Task: find the biaxial strain in the (001) plane at which the density of Na4Br3Cl (Pm-3m) reaches 3.01 g/cm³, within 0.01 g/cm³. Each run calculates the density with r2SCAN in VASP 6.6.1. Each run must use one of the following settings: -1, 0, +1 and +2 %.

The search starts at +2 % with a result of 2.94 g/cm³. The value is too low, and stretching a crystal usually lowers its density. The next setting is therefore 0 %, with a result of 3.04 g/cm³. The last two runs give a linear estimate of about +0.6 %, so the next run is at +1 %, the nearest available setting. It gives 2.99 g/cm³. The target 3.01 g/cm³ lies between the results for the neighbouring settings 0 % and +1 %, but neither is within the tolerance. The closest is +1 %, with 2.99 g/cm³. A straight line between the two results reaches the target at about +0.6 %.